**Tuning the volume per atom of LaLuAl2O6 (P-3m1) through the pressure**

The aim of this part of the work was to locate the pressure for which the volume per atom of LaLuAl2O6 (P-3m1) equals 12.144 Å³ within a tolerance of 0.040 Å³. The calculations were carried out with PBEsol in GPAW. Since runs are possible only at 0, 3, 6, 9 and 12 GPa, the answer is restricted to these values.

The search started from 0 GPa, which gives a value of 12.358 Å³.

It is known that pressure lowers the volume per atom. As the current result was too high, this pointed to 3 GPa as the next setting, and the run there gave 12.150 Å³. The result is thus within the tolerance, and the search concluded after two runs in total.